The goal is a bulk modulus of 147.66 GPa for NiAs (NiAs type), give or take 2.00 GPa. The question is what pressure gets there. We use PET-OMAD-S calculations in UPET 0.3.1 to find out. Runs were possible at a fixed set of settings only. These were 0, 2, 4 and 8 GPa.

At 0 GPa, the calculation gives 143.02 GPa.

The first run sat at one end of the range of settings, and its value was too low. That leaves only settings on one side. The next run uses 2 GPa. It gives 150.86 GPa.

No setting hits the target. 0 GPa and 2 GPa sit next to each other, and their results bracket 147.66 GPa. Both miss by more than the tolerance allows. 2 GPa comes closest, at 150.86 GPa. Drawing a straight line between them puts the target near 1.2 GPa.